## Finding the share of Al replaced by Sc that gives AlN (wurtzite) the wanted lattice parameter a

I ran PET-OMAD-S in UPET to find the share of Al replaced by Sc at which AlN (wurtzite) reaches a lattice parameter a of 3.1202 Å. The tolerance was 0.0300 Å. Any run would have to use one of 0, 25, 50, 75 and 100 %.

The first run, at 75 %, gives 3.6133 Å. This is too high. I needed a second point to see the direction. At 25 % I get 3.2256 Å. From the last two runs, a linear estimate gives about 11 %. The closest available choice is 0 %. The result there is 3.1138 Å. That is within the tolerance, so the search stops here.